Among 14 crystals of space group P3 that contain oxygen, we looked for a minimum direct gap of 5.025 eV, within 0.100 eV. The minimum direct gap was computed with PBEsol in VASP 6.6.1 for one candidate at a time. The candidates and their formation energy, taken from earlier calculations, are given below.

```
candidate      formation energy (eV/atom)
HfSi2GeO8                           −2.67
ZrSi2GeO8                           −2.64
TiSi2GeO8                           −2.60
CsRbSn2Pb2O7                        −1.48
TiSi3O8                             −2.91
GeSn3O8                             −1.40
ZrSiGe2O8                           −2.33
Ba2SrSi6N2O12                       −2.78
SiGePb2O8                           −1.37
SiGe2SnO8                           −1.87
HfSi3O8                             −2.98
Si3GeO8                             −2.57
Zr2SiGeO8                           −2.77
ZrSi3O8                             −2.95
```

For crystals of space group P3 that contain oxygen, earlier results show that the minimum direct gap is mostly smaller where the formation energy is higher. The search made use of this.

The first candidate is CsRbSn2Pb2O7. Its minimum direct gap is 2.873 eV. To raise the result, we chose Si3GeO8, whose formation energy is lower (−2.57 eV/atom). This gives 4.755 eV. A straight line through the last two results points to a formation energy near −2.73 eV/atom. The nearest candidate left is Zr2SiGeO8 (−2.77 eV/atom), and it gives 4.720 eV. The result for Zr2SiGeO8 runs against the expected trend. So the formation energy does not fully determine the outcome. To raise the result, we chose TiSi3O8, whose formation energy is lower (−2.91 eV/atom). This gives 4.399 eV. The result for TiSi3O8 moved away from the target, against the rule of thumb. The formation energy is not all that counts. To raise the result, we chose HfSi3O8, whose formation energy is lower (−2.98 eV/atom). This gives 5.091 eV. This is the crystal that was sought.